## Dependence of the band gap of KLaTi2O6 (P4/mmm) on biaxial strain in the (001) plane, with a search for a set value

Calculations with r2SCAN in VASP serve to establish the biaxial strain in the (001) plane at which KLaTi2O6 (P4/mmm) attains a band gap of 2.27 eV, within 0.01 eV. Geometries were taken from a prior relaxation with PBE. The available runs are restricted to the settings -2.4, -1.6, -0.8 and 0 %.

At -1.6 %, the first run yields 2.33 eV. The value is too high, but one run alone does not indicate the direction of change, so a second run follows at 0 %, giving 2.21 eV. A linear estimate from the last two runs places the target near -0.80 %. The closest setting available, -0.8 %, yields 2.27 eV. This lies within the tolerance, and the search is complete after three runs.